This section searches 10 elemental crystals for one with a Sommerfeld coefficient of 13.027 mJ/(K²·mol of atoms), to within 0.200 mJ/(K²·mol of atoms). Candidates are calculated one at a time with PBEsol+DMFT in w2dynamics 1.1.5 on the bands of Quantum ESPRESSO 7.5. Structural relaxation had been carried out with r2SCAN before the properties were calculated. DMFT describes the paramagnet at 600 K.

For each candidate, the quasiparticle mass enhancement is already known from earlier calculations. These values are listed below.

| candidate | structure | mass enhancement |
|---|---|---|
| Ru | bcc | 1.46 |
| Co | fcc | 2.19 |
| Ru | Fmm2 | 1.19 |
| Pd | R-3m | 1.30 |
| Ti | bcc | 1.32 |
| Nb | fcc | 1.14 |
| Rh | P6_3/mmc | 1.23 |
| Pd | hcp | 1.31 |
| Ru | fcc | 1.22 |
| Mo | fcc | 1.13 |

The choice was guided by a trend seen in earlier results for elemental crystals, namely that a larger quasiparticle mass enhancement mostly comes with a larger Sommerfeld coefficient.

Starting with Ti, the calculated Sommerfeld coefficient is 7.035 mJ/(K²·mol of atoms). As this is below the target, the next candidate is Co, whose quasiparticle mass enhancement of 2.19 is larger. Its calculation yields 13.011 mJ/(K²·mol of atoms). At 13.011 mJ/(K²·mol of atoms), Co falls within the tolerance, and it is taken as the answer. In all, two runs were needed.